### In-plane stress of GaInP2 (P-4m2) tuned by biaxial strain in the (001) plane

The question was at which biaxial strain in the (001) plane the in-plane stress of GaInP2 (P-4m2) came to 1.09 GPa, within 0.20 GPa. This was answered by LDA calculations in SIESTA. We could run the calculations at -2, -1, +1 and +2 %, and at no other settings.

The first run, at −2 %, gave −2.49 GPa. Since the value was too low and more stretching needs more tensile stress, the setting was moved to +1 %. That run gave 1.13 GPa. The search ended here, since the result was inside the tolerance. Total: two runs.